Calculations with PBE in SIESTA are used to answer one question: at which pressure does WSnO5 (Pmn2_1) reach a lattice parameter a of 3.75 Å, within 0.01 Å? Only a fixed set of settings can be run: 0, 3, 6 and 9 GPa.

Our first run is at 0 GPa. It yields 3.80 Å. Here the result is too high. Since pressure usually shortens the lattice parameters, we can tell where to look rather than guess. The next run uses 3 GPa, and it yields 3.78 Å. The direction was right and the step too short. A run further on, at 6 GPa, gives 3.77 Å. The change helped, yet the target is still ahead. The next run, at 9 GPa, yields 3.75 Å. This meets the target of 3.75 Å within the tolerance. The search took four runs.